The biaxial strain in the (0001) plane required for NbAlN2 (P-3m1) to have a maximum zone-centre phonon frequency without LO shift of 650 cm⁻¹, within a tolerance of 4 cm⁻¹, is found through a series of MACE-MPA-0 calculations in MACE. Calculations are available only at the settings -2.4, -1.2, 0, +1.2 and +2.4 %.

The first run, at +2.4 %, gives 614 cm⁻¹.

The value from the first run, made at the end of the available range, is too low. The search accordingly moves to the settings that remain on one side, beginning with 0 %, which gives 652 cm⁻¹. This satisfies the tolerance, which concludes the search.